The question is at which biaxial strain in the (0001) plane the volume per atom of GeSnSe2 (R-3m) reaches 24.95 Å³, within 0.03 Å³. I answered it with CHGNet 0.3.0 calculations in the chgnet package. Keep in mind that runs are only possible at -2.4, -1.2, 0, +1.2 and +2.4 %, so the answer has to be one of those settings.

I started at 0 % and got 25.14 Å³. The value so far is too high. Since stretching a crystal usually gives it more volume, the next setting to try is -1.2 %, which gave 24.93 Å³. That sits within the tolerance of the target, so no further runs are needed. Total: two runs.